### Finding the pressure at which ZnCd3Te3Se (R3m) reaches a given density

At which pressure does ZnCd3Te3Se (R3m) have a density of 5.87 g/cm³, within 0.01 g/cm³? The calculations below, done with Stillinger-Weber in LAMMPS, answer this. Runs are possible only at 0, 0.5, 1 and 1.5 GPa.

Run one, at 0 GPa: 5.81 g/cm³. The value so far is too low. Since pressure raises the density, the next run was 1 GPa, which gave 5.93 g/cm³. The last two runs give a linear estimate of about 0.50 GPa. The next run is at 0.5 GPa, the nearest setting, and gives 5.87 g/cm³. This lies within the tolerance of the target, which ends the search.